### Adjusting shear strain between [0001] and [11-20] to reach a specified mean nearest-neighbour distance in Ti2GaC (P6_3/mmc)

Which shear strain between [0001] and [11-20] gives Ti2GaC (P6_3/mmc) a mean nearest-neighbour distance of 2.266 Å, to within 0.002 Å? This is determined by calculations with PBEsol in GPAW. Calculations are limited to 0, +1.8, +3.6 and +5.4 %.

Starting at 0 % gives 2.273 Å.
The value from the first run, taken at a range limit, exceeds the target. The search continues on the one open side with +3.6 %, which gives 2.252 Å.
A linear estimate from the last two runs puts the target near +1.2 %. The next run is at +1.8 %, the closest setting available, and gives 2.262 Å.
0 % and +1.8 % are adjacent and their results straddle 2.266 Å. Neither is close enough. +1.8 % gives the smaller deviation, with 2.262 Å. On a straight line, 2.266 Å would be reached at about +1.1 %.